We look for the biaxial strain in the (0001) plane at which the strain normal to the plane of Li2TaNbS6 (R3) reaches 0.74 %, within 0.10 %, using PBE in GPAW. The available settings are -2, -1, +1 and +2 %, and runs are limited to these.

We start at +2 % and obtain -1.41 %.

The value so far is too low. Since a crystal that is stretched in a plane usually gets thinner across it, the next run uses +1 %, which gives -0.72 %.

The linear estimate from the last two runs is about -1.1 %. At -1 %, the nearest setting available, the result is 0.75 %.

This lies within the tolerance of the target, so the search ends after three runs.